## Target band gap of WMoS4 (C2/m): scan over pressure

The aim was to find the pressure at which the band gap of WMoS4 (C2/m) reached 1.096 eV, within 0.020 eV. This was answered with HSEsol calculations in the unnamed plane-wave code. These calculations used structures relaxed previously with PBE+D3(BJ). No runs were possible between or beyond the listed settings, which were 0, 1.5, 3 and 6 GPa.

A first run at 0 GPa gave 1.300 eV. With the first run already at the end of the available settings and its result too high, only one side was left to search. The run at 3 GPa followed and gave 1.084 eV. That met the target of 1.096 eV within the tolerance, so the search stopped.